A wanted minimum direct gap among crystals that contain tin

The search is among 11 crystals that contain tin. The target is a minimum direct gap of 4.046 eV, within 0.100 eV. Calculations are made singly, with r2SCAN in VASP. A separate method, PBE, was used earlier to relax the structures. The candidates are listed below, with their known mean atomic mass.

\begin{tabular}{lr}
\hline
candidate & mean atomic mass (u) \\
\hline
HfTi2Sn3O9 (P4mm) & 52 \\
SnAs2S4 (Pnma) & 57 \\
Mg2TiSnO6 (P4mm) & 31 \\
BaCu2SnSe4 (Ama2) & 87 \\
MgSn4O5 (R3m) & 58 \\
BaZr2SnO6 (Pmm2) & 53 \\
Zr2SiSnO8 (I-4m2) & 38 \\
GeSnSb4Se8 (Cm) & 94 \\
SnPb4Te2Se3 (Cm) & 144 \\
Hf3SnO8 (Amm2) & 65 \\
Si3SnO8 (Fmm2) & 28 \\
\hline
\end{tabular}

Earlier results are available for crystals that contain tin. They show that those with a higher mean atomic mass mostly have a smaller minimum direct gap, and the candidates are chosen accordingly.

1. First, SnPb4Te2Se3 is calculated. The result is 0.670 eV.
2. Too low a value is found. Next comes Hf3SnO8, whose mean atomic mass is lower, at 65 u. The result is 3.408 eV.
3. The last two results are joined by a straight line. It meets the target near a mean atomic mass of 47 u. So HfTi2Sn3O9 is taken, at 52 u, and gives 2.198 eV.
4. Against the rule of thumb, HfTi2Sn3O9 led away from the target. Clearly, the mean atomic mass does not decide everything. Further candidates are tried. Since the result is below the target, we look for a lower mean atomic mass. Mg2TiSnO6, at 31 u, gives 3.155 eV.
5. The result is too low. A lower mean atomic mass is therefore sought. Si3SnO8 is chosen (28 u), and it gives 4.015 eV.

The crystal sought has therefore been found.